Goal: find among 9 crystals that contain nickel one with a maximum atomic spin moment of 2.85 μB within 0.06 μB. Candidates are calculated one after another using PBEsol in Quantum ESPRESSO 7.5.

Table of densities of states near the Fermi level, one per candidate, from earlier calculations:

```
candidate,structure,DOS within 0.2 eV of the Fermi level (states/eV per atom)
NiPtRh6,P-6m2,1.7
CoNi3,P4/mmm,1.5
Fe2NiPt,R3m,1.0
MnCoNi6,P4/mmm,1.1
MnNiRhSn,F-43m,0.7
Co2Ni5Pt,P4/mmm,1.4
MnFeCo3Ni3,P4mm,1.1
MnFe2Ni2Pt3,Pmmm,0.8
CoNi3,Cmmm,1.3
```

For crystals that contain nickel, earlier results link density of states near the Fermi level and maximum atomic spin moment. A higher density of states near the Fermi level mostly means a smaller maximum atomic spin moment. The next candidate is chosen on that basis.

The first candidate is CoNi3 (P4/mmm). Its maximum atomic spin moment comes out as 1.85 μB. The value is too low, so the search moves to a lower density of states near the Fermi level. MnFeCo3Ni3 has 1.1 states/eV per atom, and its result is 2.69 μB. Drawing a straight line through the last two results gives a density of states near the Fermi level of about 1.0 states/eV per atom. Fe2NiPt, at 1.0 states/eV per atom, is the nearest candidate left. Its result is 2.75 μB. By a straight line through the last two points, the target lies at a density of states near the Fermi level of about 0.8 states/eV per atom. The next pick is MnFe2Ni2Pt3 (0.8 states/eV per atom), which gives 3.26 μB. No crystal found. Expected density of states near the Fermi level: between 0.8 states/eV per atom and 1.0 states/eV per atom, going by the results and the rule used to guide the search. No candidate left to try lies in that interval. Best result was Fe2NiPt, with 2.75 μB.